## A crystal with a wanted minimum direct gap among crystals that contain tungsten

We are given 11 crystals that contain tungsten and need one with a minimum direct gap of 1.12 eV, to within 0.02 eV. Candidates are calculated one by one using LDA in GPAW 26.7.0. The crystal structures used here had previously been relaxed with rev-vdW-DF2. The candidates, with their known mean atomic mass, are:

```
candidate         mean atomic mass (u)
W2Se3S (P3m1)                    106.1
WMo2Se6 (P3m1)                    94.4
WMo2S6 (P3m1)                     63.1
WMo2O6 (P3m1)                     52.4
WMoTe2Se2 (P3m1)                 115.5
W2SeS3 (P2_1/m)                   90.5
WMo2Te6 (P3m1)                   126.8
W2TeSe3 (P3m1)                   122.0
WMoSe3S (P3m1)                    91.5
WMoO6 (Pmn2_1)                    47.0
WMo2Se2S4 (P3m1)                  73.5
```

Among crystals that contain tungsten, earlier results show that the minimum direct gap is mostly smaller where the mean atomic mass is higher. This rule guides the search.

1. For WMoO6, the first candidate, the result is 2.12 eV.
2. To bring the result down, the search picks a crystal with a higher mean atomic mass: WMo2Te6 (126.8 u). It gives 0.95 eV.
3. Drawing a straight line through the last two points suggests a mean atomic mass of roughly 115.2 u. We take WMoTe2Se2, with 115.5 u, and obtain 1.12 eV.

This is the crystal we were looking for, so the search ends.